To find the pressure that brings the minimum direct gap of YAlN2 (P3m1) to 2.46 eV, within a tolerance of 0.01 eV, a sequence of PBEsol calculations was run with VASP 6.6.1. Only the settings 0, 1.5, 3 and 6 GPa are accessible to the calculations, which restricts the comparison to these points.

Starting at 0 GPa, one obtains 2.40 eV. A value that is too low at the very end of the range leaves only the settings on one side to be tried, and the search accordingly moved to 1.5 GPa, where the result was 2.46 eV. This lies within the tolerance, and the search ended there.